The question addressed was which of 9 crystals of space group R3m that contain nitrogen attains a density of 5.159 g/cm³, within 0.200 g/cm³. The density was calculated successively for single candidates, using r2SCAN with VASP 6.6.1. The mean atomic mass was available for every candidate in advance and is tabulated below.

| candidate | mean atomic mass (u) |
|---|---|
| Ga2In2AsN3 | 61 |
| MgSnN2 | 43 |
| Hf2CN | 96 |
| GaAuBrN | 90 |
| HfNb4C2N3 | 62 |
| Zr2Hf2N3 | 83 |
| NaAsNF | 33 |
| HfTiN2 | 64 |
| AlGa6As4N3 | 56 |

Earlier results for crystals of space group R3m that contain nitrogen show that those with a higher mean atomic mass mostly have a higher density. This is used to guide the choice of candidates.

For Hf2CN, calculated first, the result was 10.536 g/cm³. The value exceeds the target. Accordingly, MgSnN2, whose mean atomic mass is lower at 43 u, was calculated next and yielded 5.049 g/cm³. MgSnN2 gives 5.049 g/cm³ and thereby meets the target. The search was ended after two runs.